Calculations with PET-OMat-S+D3(BJ) in UPET 0.3.1 are used to find the share of N replaced by C at which Si3N4 (P6_3/m) has a lattice parameter a of 7.75 Å, within 0.01 Å. No settings other than 0, 3.12, 6.25 and 12.5 % can be used for runs.

The first run, at 6.25 %, gives 7.68 Å. A second run at 3.12 % is needed, because the first value is too low and one run gives no direction. It yields 7.65 Å. By linear estimate, the target should be reached at about 13.6 %. The next run is therefore made at 12.5 %, which gives 7.75 Å. With this, 7.75 Å is reached within the tolerance, and no further setting is tried.